## Finding the biaxial strain in the (11-20) plane at which MgO (wurtzite) reaches a given mean nearest-neighbour distance

In this exercise, the biaxial strain in the (11-20) plane is varied until the mean nearest-neighbour distance of MgO (wurtzite) equals 1.973 Å within 0.001 Å. The values are calculated with r2SCAN using VASP. Only the settings 0, +1, +2 and +3 % may be used for runs. Intermediate values are not accessible.

The calculation at +2 %, our starting point, gives 1.978 Å. We know from physics that stretching a crystal usually moves its atoms apart. With the present value too high, the appropriate next setting is 0 %, and the calculation there gives 1.968 Å. A linear estimate from the last two results places the target near +1.0 %. We therefore run at +1 %, the nearest setting available, and obtain 1.973 Å. The result therefore meets the target within the tolerance. In total, three runs were needed.